### Minimum direct gap of Cd8Te6SeS (Pmm2) as a function of biaxial strain in the (100) plane

A target minimum direct gap of 0.462 eV, with a tolerance of 0.009 eV, is set for Cd8Te6SeS (Pmm2). The required biaxial strain in the (100) plane is located by calculations with PBE in GPAW. Runs are possible only at the following settings: -1, -0.5, 0, +0.5 and +1 %.

A first run is made at −1 % and gives 0.541 eV.

−0.5 % was chosen next and gave 0.499 eV. It was selected because the first run, made at an extreme setting, gave a value that was too high, which leaves only the settings on one side.

A straight-line estimate through the last two points gives about −0.06 %. The nearest available setting is 0 %, and it yields 0.457 eV.

The tolerance is met, and the search is concluded after three runs.

The runs are summarized in the following table in order of execution.

```
strain (%)  minimum direct gap (eV)
−1                            0.541
−0.5                          0.499
0                             0.457
```